Picking a crystal by its minimum direct gap from crystals that contain lead

The goal is a minimum direct gap of 2.11 eV, to within 0.08 eV, among 14 crystals that contain lead. Candidates are calculated one after another with LDA in VASP.

Previous calculations provide the volume per atom for each candidate, shown in the table.

| candidate | structure | volume per atom (Å³) |
|---|---|---|
| ZnPbTe2 | P6_3mc | 32.61 |
| ZrAl2PbO6 | R32 | 10.12 |
| RbCuPb2Cl6 | P4/mmm | 31.23 |
| HfTiPb2O6 | P4/m | 12.58 |
| Ba4Sn5PbO15 | P4/mmm | 13.58 |
| Cs2Pb2Br3Cl3 | Cm | 36.42 |
| MgPbTeSe | P3m1 | 33.19 |
| VAlPb2O6 | Amm2 | 11.19 |
| RbNaPb2I6 | P4/mmm | 46.61 |
| SrHf2PbO6 | Amm2 | 13.60 |
| PbO | P4/nmm | 18.99 |
| Pb4Te3Se | R-3m | 31.29 |
| CsPbF3 | cubic perovskite | 21.14 |
| CdPbTe2 | P3m1 | 38.22 |

Guide for the choice: in earlier results for crystals that contain lead, the minimum direct gap was mostly smaller where the volume per atom was larger.

1. Starting with Cs2Pb2Br3Cl3, the minimum direct gap comes out at 1.51 eV.
2. Too low, so next comes a crystal with a smaller volume per atom: RbCuPb2Cl6, at 31.23 Å³. It gives 1.01 eV.
3. With RbCuPb2Cl6 the result moved the wrong way, which shows that the volume per atom does not account for everything. Since that is too low, Ba4Sn5PbO15, with a smaller volume per atom of 13.58 Å³, is next. Result: 1.77 eV.
4. The result is below the target. We move to a smaller volume per atom and take ZrAl2PbO6 (10.12 Å³), which gives 2.69 eV.
5. The linear estimate is a volume per atom of about 12.30 Å³. Of the remaining candidates, HfTiPb2O6 comes closest with 12.58 Å³, and it gives 2.05 eV.

It meets the target 2.11 eV, and the search ends with this crystal.